Screening crystals of space group I-4 by formation energy

Task: among 14 crystals of space group I-4, find one with a formation energy of −0.96 eV/atom to within 0.10 eV/atom. Candidates are calculated one after another with PBEsol in VASP. Below is the volume per atom per candidate, as found in earlier calculations.

| candidate | volume per atom (Å³) |
|---|---|
| CdCu2GeTe4 | 28.07 |
| HfZn4SiO8 | 12.40 |
| BaCaW2S8 | 25.41 |
| LaHf2TaO8 | 12.06 |
| Si2GeSnN4 | 12.55 |
| SrCaTaGaO6 | 11.86 |
| CuAu2PS4 | 19.04 |
| MgCdSi2P4 | 20.83 |
| AlGa4Bi5 | 31.78 |
| Mg4HgTe5 | 33.62 |
| Al2CdTe4 | 31.74 |
| Cu4SiSnO8 | 12.09 |
| LiPbBO4 | 11.71 |
| YTaSi2O8 | 9.89 |

For crystals of space group I-4, past results show volume per atom and formation energy mostly rising together: a larger volume per atom, a higher formation energy. That steers the search.

Run 1 is SrCaTaGaO6, and the formation energy comes out as −2.87 eV/atom.

That falls short. Trying a larger volume per atom with BaCaW2S8 (25.41 Å³) gives −0.94 eV/atom.

This is the crystal we were looking for, found after two runs.